I used PBEsol in Quantum ESPRESSO 7.5 to find which of 11 films that contain aluminium reaches a band gap of 2.615 eV. The tolerance was 0.200 eV, and each run covered one candidate. From earlier calculations we have the mean nearest-neighbour distance for each candidate:

| candidate | crystal structure | film | mean nearest-neighbour distance (Å) |
|---|---|---|---|
| Zr2HfAl3Ni3(010) | Amm2 | 11.8 Å | 2.524 |
| Li2AlGaO4(010) | C2/m | 7.1 Å | 1.896 |
| Al5GaN6(10-10) | – | 9 Å, Al at the surface | 1.849 |
| TiAlN2(11-20) | R-3m | 4.3 Å | 2.023 |
| ScAlO3(11-20) | R3c | 10.1 Å | 1.895 |
| AlInO3(11-20) | R3c | 10.3 Å | 1.912 |
| LiAlO2(001) | P4_12_12 | 7.8 Å | 1.759 |
| Al2O3(0001) | R-3c | 6.5 Å | 1.784 |
| Al3Ag(001) | C2/m | 4.8 Å | 2.618 |
| AlN(110) | rock salt | 4.3 Å | 1.985 |
| AlAu2Sn(11-20) | P-6m2 | 8.2 Å | 2.641 |

For films that contain aluminium, earlier results link the two properties in opposite directions. Those with a larger mean nearest-neighbour distance mostly have a smaller band gap. I picked candidates on that basis.

I started with ScAlO3(11-20), which gives 3.908 eV. The value is too high. Next came AlN(110), with a larger mean nearest-neighbour distance of 1.985 Å. That gives 0.000 eV. A straight line through the last two points suggests a mean nearest-neighbour distance of about 1.925 Å. So I took AlInO3(11-20), at 1.912 Å, the closest remaining match. That gives 1.865 eV. The linear estimate from the last two results points to a mean nearest-neighbour distance near 1.883 Å. The closest remaining candidate is Li2AlGaO4(010), with 1.896 Å. Its result is 2.688 eV. With 2.688 eV, Li2AlGaO4(010) is within the tolerance. The search ended after four runs.